Search of crystals of space group Pm for a specified value of longitudinal speed of sound

This section describes a search among 14 crystals of space group Pm for one whose longitudinal speed of sound equals 3.9 km/s, within 0.1 km/s. Each candidate is calculated individually with MACE-MPA-0 in MACE 0.3.16. Earlier calculations provide the mean nearest-neighbour distance for every candidate, as summarised in the following table.

```
candidate      mean nearest-neighbour distance (Å)
Ni3PtSiGe3                                    2.37
Si4Sn3C                                       2.25
Mn3Cu2AuSn2                                   2.70
Ti3CoSi4                                      2.43
LuYAl2O6                                      1.94
ZrSi3Ge2N8                                    1.79
HfTa3Si4                                      2.51
NiPt2IrSi4                                    2.38
NiAu2PdSi4                                    2.43
Mg6ScAl2GaO12                                 1.96
AlIn2P2N                                      2.24
Zr3HfSi4                                      2.58
Mg4CdPdAs4                                    2.66
MnFe3B4                                       1.95
```

Previous calculations on crystals of space group Pm show a tendency for the longitudinal speed of sound to be lower when the mean nearest-neighbour distance is larger. This tendency informs the choice of the next candidate.

The search begins with LuYAl2O6. Its longitudinal speed of sound is calculated to be 6.8 km/s. Being above the target, this result points to a crystal with a larger mean nearest-neighbour distance. HfTa3Si4, whose mean nearest-neighbour distance is 2.51 Å, gives 5.3 km/s. Since the result exceeds the target, the next candidate should have a larger mean nearest-neighbour distance. Mn3Cu2AuSn2, at 2.70 Å, is selected and yields 3.6 km/s. Fitting a straight line to the last two points gives a mean nearest-neighbour distance of roughly 2.67 Å for the target. Among the candidates left, Mg4CdPdAs4, with 2.66 Å, is closest. Its result is 3.9 km/s. This is the crystal that was sought, and the search concludes here.